Calculations with PBEsol in VASP determine the share of Mo replaced by W that brings the Debye temperature of Mo (bcc) to 393 K within 4 K. Runs are possible only at 0, 25, 50, 75 and 100 %.

Starting at 50 %, the result is 412 K.

Too high. One run does not show which way to go, so a second run at 0 %: 467 K.

The last two runs, joined by a straight line, put the target near 67 %. At 75 %, the closest setting available: 392 K.

That matches 393 K within tolerance, and the search stops here, after three runs.